## Mg2PtPb (P6_3/mmc): search over pressure for a target mean nearest-neighbour distance

The question was at which pressure the mean nearest-neighbour distance of Mg2PtPb (P6_3/mmc) came to 2.725 Å, within 0.001 Å. This was answered by WC calculations in SIESTA. We could run the calculations at 0, 0.5, 1 and 2 GPa, and at no other settings.

Started at 0 GPa. Result: 2.737 Å. So far the result was too high. It is known that pressure usually brings the atoms closer together. On that basis 0.5 GPa was chosen next. It gave 2.731 Å. A straight line through the last two runs reached the target at about 1.00 GPa. The nearest available setting was 1 GPa, which gave 2.725 Å. That met the target within the tolerance. The search was closed after three runs.

The table below records every run, in the order in which it was carried out.

| pressure (GPa) | mean nearest-neighbour distance (Å) |
|---|---|
| 0 | 2.737 |
| 0.5 | 2.731 |
| 1 | 2.725 |